### Which biaxial strain in the (001) plane gives AgAuPd6Sn4 (C2/m) the in-plane stress we want?

Using PET-OMAD-S in UPET 0.3.1, I look for the biaxial strain in the (001) plane at which the in-plane stress of AgAuPd6Sn4 (C2/m) equals 0.7 GPa, within 0.1 GPa. For this exercise, runs are possible at -2, -1, +1 and +2 % only.

I begin with -1 %, which yields -0.7 GPa.

The value so far is too low. Since more stretching needs more tensile stress, I know which side to search on, and I try +1 % next. It gives 0.7 GPa. That is close enough to 0.7 GPa, and the search ends.